Question: which of 13 crystals that contain aluminium reaches a formation energy of −0.426 eV/atom, to within 0.050 eV/atom? Candidates are run one after another with PBEsol in Quantum ESPRESSO 7.5.

Earlier calculations give the mean nearest-neighbour distance of each candidate, listed below.

```
candidate           structure  mean nearest-neighbour distance (Å)
Al4CoIr                  Cmmm                                2.475
Al2GaInP4               I-42m                                2.382
ScAlO3       cubic perovskite                                1.956
La2TiAlSe6              Fm-3m                                2.628
Cr2Al                  I4/mmm                                2.434
AlInCu2Te4                I-4                                2.597
Sc2AlInN4                P4mm                                2.126
AlNi6Pd                P4/mmm                                2.486
AlIn5Cu3                 P3m1                                2.629
CaLiAlHg                F-43m                                2.938
Al2Cu               CdI2 type                                2.547
Ga3AlN4                    Pm                                1.923
Li4Al4Si3Ge             P-43m                                2.553
```

For crystals that contain aluminium, earlier results point to a rule: a larger mean nearest-neighbour distance usually means a higher formation energy. That guides the choice of candidates.

We start with Cr2Al, which gives −0.117 eV/atom.

Too high. We move to a smaller mean nearest-neighbour distance and try Sc2AlInN4 (2.126 Å), which gives −1.251 eV/atom.

From the last two results, a straight line suggests a mean nearest-neighbour distance of roughly 2.350 Å. We try Al2GaInP4 (2.382 Å), the nearest remaining, and get −0.435 eV/atom.

That matches the target of −0.426 eV/atom, so the search ends here.